This section looks for the share of Te replaced by Se at which the formation energy of ZnCd3Te4 (Amm2) is -0.608 eV/atom, within 0.010 eV/atom. All runs use r2SCAN in VASP 6.6.1. Calculations can be carried out only at the following settings: 0, 25, 50, 75 and 100 %.

The search starts at 50 %, which gives -0.637 eV/atom. A second run at 100 % is needed, as the value is too low and one point does not show the direction. It gives -0.759 eV/atom. The last step went the wrong way, so the next run is at 0 %, on the other side. It gives -0.552 eV/atom. Using a straight line through the last two runs, the estimate is about 27 %. The nearest setting, 25 %, yields -0.605 eV/atom. That result lies within the tolerance, so the search stops here after four runs.

Below, each run described above appears in the sequence in which it was performed.

| share replaced (%) | formation energy (eV/atom) |
|---|---|
| 50 | -0.637 |
| 100 | -0.759 |
| 0 | -0.552 |
| 25 | -0.605 |